The Debye temperature of 13 crystals that contain arsenic is not yet known. One with 305.4 K, within 5.0 K, is wanted. They are calculated one at a time with PET-OMAD-S in UPET 0.3.1.

Earlier calculations give the volume per atom for each candidate. They are listed below.

```json
[
  {"candidate": "AlIn2As2N", "structure": "Cm", "volume per atom (Å³)": 21.347},
  {"candidate": "GaAl3As4", "structure": "Pm", "volume per atom (Å³)": 22.864},
  {"candidate": "Ca4In4Sb3As", "structure": "R3m", "volume per atom (Å³)": 29.481},
  {"candidate": "Cd4Ge4As3P5", "structure": "Cm", "volume per atom (Å³)": 23.797},
  {"candidate": "AlIn5Sb4As2", "structure": "Pm", "volume per atom (Å³)": 31.422},
  {"candidate": "Ag3As", "structure": "Cu3Au type", "volume per atom (Å³)": 17.007},
  {"candidate": "ScAl2B5As8", "structure": "Cm", "volume per atom (Å³)": 16.769},
  {"candidate": "Al5InSb5As", "structure": "Cm", "volume per atom (Å³)": 28.794},
  {"candidate": "In4SbAs3", "structure": "P-43m", "volume per atom (Å³)": 29.794},
  {"candidate": "GaAs", "structure": "wurtzite", "volume per atom (Å³)": 22.709},
  {"candidate": "PdAsS", "structure": "P2_13", "volume per atom (Å³)": 17.387},
  {"candidate": "AlGaIn3As3P2", "structure": "Cm", "volume per atom (Å³)": 24.772},
  {"candidate": "AlIn3As4", "structure": "P-43m", "volume per atom (Å³)": 26.803}
]
```

Earlier results on crystals that contain arsenic give a trend. Where the volume per atom is larger, the Debye temperature is mostly lower. The choice of candidate follows it. Al5InSb5As goes first and gives 261.9 K. This is below the target. A candidate with a smaller volume per atom is needed, and AlGaIn3As3P2 (24.772 Å³) is chosen. It gives 284.9 K. A linear estimate from the last two results gives a volume per atom of about 21.187 Å³. The nearest remaining candidate is AlIn2As2N, with 21.347 Å³. Its result is 302.4 K. This is the crystal that was sought. The search ends.